### Finding the pressure that gives ZrN (rock salt) a chosen density

Here we search for one setting. What pressure brings the density of ZrN (rock salt) to 7.35 g/cm³? We accept any result within 0.01 g/cm³. The runs use GPAW 26.7.0 with MS2. Runs are possible at 0, 2.5, 5 and 10 GPa, and at no other setting.

We start at 2.5 GPa. The result is 7.41 g/cm³. We are too high at the moment. Recall that pressure raises the density. This points us to 0 GPa, which gives 7.34 g/cm³. This is within the tolerance, and the search ends. In total we made two runs. An interpolation between runs puts exactly 7.35 g/cm³ at roughly 0.36 GPa.